Our task concerns MgSe (rock salt). We look for the share of Se replaced by Te at which its density is 4.658 g/cm³, within 0.030 g/cm³. The calculations use PET-OMat-S and run in UPET. Keep in mind that only a few settings are available. They are 0, 16.7, 66.7, 83.3 and 100 %.

At 66.7 %, the first calculation yields 4.553 g/cm³. The target is higher than this. With only one run, the direction is unknown. So we also calculate at 83.3 %, which yields 4.644 g/cm³. This value lies within the tolerance. The search ends after two runs.